For Sc2Si2O7 (C2/m), runs with PBE in Quantum ESPRESSO search for the biaxial strain in the (001) plane that brings the band gap to 4.218 eV, within 0.010 eV. At settings other than 0, +1, +2 and +3 %, no runs can be done.

At 0 %, the first run gives 4.329 eV.

Starting from an extreme setting gave a value that was too high. That leaves settings on one side only, and +2 % comes next, with a result of 4.215 eV. This falls within the tolerance, so the search for 4.218 eV ends with two runs.